The goal is to find, among 11 crystals of space group Imm2, one with a band gap of 1.0 eV to within 0.1 eV. We compute the band gap candidate by candidate, using G0W0@r2SCAN in VASP. For the structures, we used ones already relaxed with r2SCAN, a separate method from the one used here.

What we have to start with is the mean atomic mass of each one:

| candidate | mean atomic mass (u) |
|---|---|
| Al3In2As4P | 64.1 |
| Al2Ga3N5 | 33.3 |
| Al2Ga3As5 | 63.8 |
| Al2Ga3Sb5 | 87.2 |
| AlGa2N3 | 34.7 |
| AlIn2N3 | 49.8 |
| MgZnW2N4 | 64.2 |
| Al2Ga3P5 | 41.8 |
| GaIn4As2P3 | 77.2 |
| Al3Ga2As4P | 55.1 |
| AlB2N3 | 15.1 |

Because earlier results for crystals of space group Imm2 show a higher mean atomic mass mostly paired with a smaller band gap, the mean atomic mass guides which candidate to try.

The first candidate is AlIn2N3, and it gives 1.5 eV.

The result exceeds the target, and the search turns to a higher mean atomic mass. The choice is Al3Ga2As4P, at 55.1 u, which yields 2.1 eV.

That didn't go as expected. With Al3Ga2As4P we landed further from the target, so clearly the mean atomic mass isn't all that matters. Since the value exceeds the target, GaIn4As2P3 follows, with a higher mean atomic mass of 77.2 u. It yields 1.0 eV.

This is the crystal that meets 1.0 eV, and we stop.